The question here is at which pressure the minimum direct gap of LiNbO3 (R3c) reaches 5.50 eV, within 0.01 eV. We answer it with HSE06@PBE calculations in GPAW 26.7.0. These calculations start from structures that had already been relaxed with PBEsol. Runs can only be done at the following settings: 0, 1.5, 3 and 6 GPa.

Starting at 6 GPa, we get 5.63 eV.

With the first run at one end of the range and its value too high, the remaining choices all lie on one side. Running 3 GPa gives 5.56 eV.

A straight line through the last two runs reaches the target at about 0.4 GPa. The nearest available setting is 0 GPa, which gives 5.49 eV.

This is close enough to the target of 5.50 eV, which ends the search after three runs.